Goal: find the biaxial strain in the (0001) plane at which the mean nearest-neighbour distance of ScAlGaInO6 (R3) reaches 1.958 Å, within 0.002 Å. Calculations with PET-OMat-S+D3(BJ) in UPET. The grid of settings is fixed at -2.25, -1.5, -0.75 and 0 %, so every run has to use one of these.

The starting run, at 0 %, yields 1.961 Å.

Current result: too high. Because stretching a crystal usually moves its atoms apart, -0.75 % is the setting to try next. The run gives 1.953 Å. Between -0.75 % and 0 % there is no further setting, and neither hits 1.958 Å within tolerance. Best result: 0 %, at 1.961 Å. Interpolating linearly between the two gives about -0.28 % for the target.